Using UPET with PET-OMAD-S, we locate the share of Ge replaced by C at which Si4Ge5Sn (Cm) reaches a Young's modulus of 343 GPa to within 10 GPa. The available settings are limited to 20, 60, 80 and 100 %.

A first run at 20 % gives a value of 115 GPa. Since the first run starts from the edge of the range and gives too low a value, the search can only move one way. The run with 80 % follows and gives 261 GPa. We extend the step to 100 %, since the last change is in the right direction but insufficient. The result is 346 GPa. This satisfies the tolerance, and the search concludes.

The table that follows gives each run described above, in chronological order.

| share replaced (%) | Young's modulus (GPa) |
|---|---|
| 20 | 115 |
| 80 | 261 |
| 100 | 346 |